Task: find which of 8 crystals that contain hafnium has a formation energy of -1.6562 eV/atom, within 0.0400 eV/atom. The formation energy is calculated for one candidate at a time with PBE+D3(BJ) in VASP 6.6.1. Starting point: mean nearest-neighbour distance per candidate, from earlier calculations.

| candidate | mean nearest-neighbour distance (Å) |
|---|---|
| HfVPtTe6 (P3m1) | 2.756 |
| Zr2Hf2SnS10 (P-3m1) | 2.553 |
| ZrHfTaVTe8 (P2/m) | 2.799 |
| HfTeSe (P3m1) | 2.732 |
| Hf4Te2Se3S3 (Pm) | 2.611 |
| ZrHfS4 (P-3m1) | 2.546 |
| HfSnTe3S (Pm) | 2.737 |
| Hf4Te4SeS3 (P3m1) | 2.657 |

Guiding rule, from earlier results for crystals that contain hafnium: the mean nearest-neighbour distance and the formation energy mostly rise together, so a larger mean nearest-neighbour distance points to a higher formation energy.

1. The first candidate is HfTeSe. Its formation energy comes out as -1.0705 eV/atom.
2. Above target. The next candidate, Hf4Te2Se3S3, has a smaller mean nearest-neighbour distance of 2.611 Å and returns -1.3214 eV/atom.
3. The value exceeds the target. Next is ZrHfS4, which has a smaller mean nearest-neighbour distance (2.546 Å). Result: -1.6792 eV/atom.

This is the crystal that was looked for, and the search ends.